Which of 12 selenium-doped crystals has a change in volume per atom of 8.3 %, within 0.4 %, is determined by calculating the change in volume per atom of one candidate at a time with SevenNet-l3i5+D3(BJ) in SevenNet. Values of distance to the site's neighbours for the candidates, as obtained in earlier calculations, are collected below.

```
candidate    crystal structure                      defect  mean distance to neighbours (Å)
SrSiO3                     P-1  Se-doped, cell of 30 atoms                            2.180
Ga3InAs2P2                 R3m  Se-doped, cell of 32 atoms                            2.635
Sn2Sb2Te5                   Cm  Se-doped, cell of 36 atoms                            2.985
NiIBr                      R3m  Se-doped, cell of 24 atoms                            2.386
BaMg2Bi2                 P-3m1  Se-doped, cell of 30 atoms                            2.849
Ga4In3As2P5                 Cm  Se-doped, cell of 28 atoms                            2.604
HfSnS4                   P-3m1  Se-doped, cell of 24 atoms                            2.668
GaAl3N4                  Pm-3m  Se-doped, cell of 32 atoms                            2.324
Li2CdSnS4               Pmn2_1  Se-doped, cell of 32 atoms                            2.539
Ga4InN5                    I-4  Se-doped, cell of 30 atoms                            2.359
NaAgBr2                   R-3m  Se-doped, cell of 28 atoms                            2.809
Li3Bi                 P6_3/mmc  Se-doped, cell of 24 atoms                            2.903
```

Earlier results show that for selenium-doped crystals the change in volume per atom is mostly smaller when the distance to the site's neighbours is larger. The choice of candidates follows this trend.

The first calculation, for Se-doped Ga4InN5, gives 4.8 %.

Since the value falls short of the target, the search moves to a smaller distance to the site's neighbours and takes Se-doped SrSiO3 (2.180 Å). Its result is 7.9 %.

With this result the target of 8.3 % is met within the tolerance, and the search among the crystals ends here.